Choosing the pressure at which CuAuIBr (Pmm2) attains a required lattice parameter a

For CuAuIBr (Pmm2), which pressure gives a lattice parameter a of 4.07 Å, within 0.01 Å? We answer this with calculations in VASP 6.6.1, using PBEsol. Calculations can be run only at the following settings: 0, 1.5, 3, 4.5 and 6 GPa.

We begin at 3 GPa, which gives 4.11 Å.

The current value is too high. It is known that pressure usually shortens the lattice parameters, so the appropriate next step is 4.5 GPa, for which the value is 4.07 Å.

Since this is close enough to 4.07 Å, the search ends at this point.